Selection by bulk modulus within a set of crystals that contain fluorine

This search covers 15 crystals that contain fluorine. The target is a bulk modulus of 16.07 GPa, within 3.00 GPa. PBEsol calculations in Quantum ESPRESSO are run for one candidate at a time. Earlier calculations give the volume per atom for every candidate. The following table lists them.

| candidate | volume per atom (Å³) |
|---|---|
| K3SeF (Pm-3m) | 25.91 |
| CsCaF3 (cubic perovskite) | 18.11 |
| Rb4ClF3 (Pm-3m) | 26.34 |
| SrZnAsF (P4/nmm) | 18.62 |
| Ca2SbF (P4/mmm) | 24.13 |
| Na4HF3 (Pm-3m) | 12.59 |
| Cs4ClF3 (Pm-3m) | 31.11 |
| LaTeF (P4/nmm) | 22.72 |
| HfNF (half-Heusler) | 11.20 |
| K2PdF6 (Fm-3m) | 15.56 |
| Pb2SbF (P4/mmm) | 26.85 |
| Na4ClF3 (Pm-3m) | 15.54 |
| Rb4IF3 (Pm-3m) | 32.51 |
| HgF2 (fluorite) | 14.21 |
| K4ClF3 (Pm-3m) | 22.33 |

For crystals that contain fluorine, earlier results link the volume per atom and the bulk modulus. Where the volume per atom is larger, the bulk modulus is mostly lower. This guides the selection.

We start with K3SeF. The calculation gives 25.26 GPa. The target is lower than this result. A candidate with a larger volume per atom is therefore chosen. Rb4ClF3, at 26.34 Å³, gives 22.61 GPa. Too high, so we move to a larger volume per atom. The candidate is Pb2SbF, at 26.85 Å³. The calculation yields 48.69 GPa. Contrary to expectation, Pb2SbF moved the result away from the target. The volume per atom is only a rough guide. Being too high, the value calls for a larger volume per atom. For Cs4ClF3, with 31.11 Å³, the result is 19.91 GPa. A straight line through the last two results puts the target at a volume per atom of about 31.68 Å³. Of the crystals left, Rb4IF3 comes nearest with 32.51 Å³, and it gives 16.46 GPa. This matches the target of 16.07 GPa within the tolerance. It is the crystal that was sought.